## Strain along [010] under uniaxial stress required for a target maximum zone-centre phonon frequency without LO shift of AlGa2As3 (Imm2)

Calculations with GFN1-xTB in tblite 0.8.0 determine the strain along [010] under uniaxial stress at which the maximum zone-centre phonon frequency without LO shift of AlGa2As3 (Imm2) comes to 320.4 cm⁻¹, within 0.6 cm⁻¹. The accessible settings are limited to -1.6, -0.8, 0, +0.8 and +1.6 %.

The search begins at 0 %, giving 324.7 cm⁻¹. This is too high, and one run does not show which way to go, so a second run follows at -0.8 %. It gives 327.8 cm⁻¹. By a straight line through the last two results, the target lies at about +1.11 %. Run at the nearest setting, +0.8 %: 321.7 cm⁻¹. The last step fell short in the right direction, so +1.6 %, further on, comes next: 318.6 cm⁻¹. The search ends without a match. Settings +0.8 % and +1.6 % are neighbours whose results bracket 320.4 cm⁻¹, yet both fall outside the tolerance. Closest is +0.8 %, at 321.7 cm⁻¹, and a straight line between the two results meets the target near +1.14 %.

The runs are given below in the sequence in which they were performed.

| strain (%) | max. phonon at Γ, no LO shift (cm⁻¹) |
|---|---|
| 0 | 324.7 |
| -0.8 | 327.8 |
| 0.8 | 321.7 |
| 1.6 | 318.6 |